# Search over the biaxial strain in its plane for a target band gap of BiIO (single layer)

The biaxial strain in its plane at which the band gap of BiIO (single layer) reaches 1.828 eV, within 0.010 eV, is sought by calculations with r2SCAN in GPAW 26.7.0. Calculations are available for 0, +0.75, +1.5 and +2.25 % only.

The first calculation, at 0 %, results in 1.893 eV. A value that is too high was obtained in the first run, which used the extreme setting. Only one side is therefore left, and +0.75 % is run next, giving 1.827 eV. With this, the tolerance is satisfied. In total, two runs were made. An interpolation between the runs gives about +0.739 % as the setting for exactly 1.828 eV.